Screening crystals of space group Pmm2 for a given minimum optical phonon frequency

Which of 15 crystals of space group Pmm2 has a minimum optical phonon frequency of 32.16 cm⁻¹, within 3.00 cm⁻¹? Candidates are calculated one at a time with PET-OMat-S in UPET 0.3.1. Values of the bulk modulus from earlier calculations are available for the candidates and are summarised below.

```
candidate     bulk modulus (GPa)
Ga2In2SbAs2P                  51
NbWSiC                       222
TiNbW2Si4                    168
NiCu2Ag                      136
Fe2PdPt                      127
TaCrMo2P4                    199
Nb4Zn3Ga6Si3                 124
NiCuAuSn                     117
MnFe2Ni5Pt4                  177
ZnSnAsP                       59
MgMnSeS                       51
TaNiSi2                      164
In3Cu2Au2Sn                   68
Cr2TlBiO6                     64
MnCo2Ni4Ru                   173
```

The choice was guided by earlier results for crystals of space group Pmm2, in which a higher bulk modulus mostly comes with a higher minimum optical phonon frequency.

The search begins with TiNbW2Si4, which gives 76.81 cm⁻¹. Since the value is too high, the next candidate should have a lower bulk modulus. In3Cu2Au2Sn (68 GPa) is chosen and gives 30.65 cm⁻¹. This crystal is therefore the one that was looked for.